We want to find the share of S replaced by Te at which CdHgSeS (R3m) has a lattice parameter a of 4.28 Å, allowing 0.01 Å either way. Each run is a calculation with PET-OMAD-S in UPET. Runs are available at 0, 25, 50, 75 and 100 % and at no other settings.

To begin, we try 50 %. The result is 4.35 Å.

The value is above the target, but a single run does not show the direction. A second run at 25 % gives 4.29 Å.

This is within the tolerance of the target, so the search ends here after two runs.